Among 14 crystals of space group C222_1, which one has a minimum direct gap of 2.39 eV, within 0.20 eV? HSE06@PBE calculations in GPAW are run for one candidate at a time. The crystal structures come from an earlier relaxation with PBEsol. The mean atomic mass of each candidate is already known:

| candidate | mean atomic mass (u) |
|---|---|
| GaPO4 | 27.45 |
| NaLiIn2Se4 | 71.93 |
| SiO2 | 20.03 |
| NaLiAl2O4 | 18.49 |
| Na2ZnPbO4 | 47.82 |
| NaLiGa2Se4 | 60.66 |
| Li2HgGeO4 | 43.89 |
| CO2 | 14.67 |
| TaAl3O7 | 33.99 |
| Na2ZnSiO4 | 25.43 |
| Na2ZnSnO4 | 36.76 |
| NaLiAl2S4 | 26.52 |
| GeO2 | 34.88 |
| Na2ZnGeO4 | 31.00 |

For crystals of space group C222_1, earlier results indicate that the minimum direct gap is mostly smaller where the mean atomic mass is higher. The search uses this to decide which candidate to try. The first candidate is CO2. Its minimum direct gap is 9.38 eV. Too high, so the search moves to a higher mean atomic mass. NaLiIn2Se4 has 71.93 u and gives 2.33 eV. This is the one that was looked for, with the target of 2.39 eV met.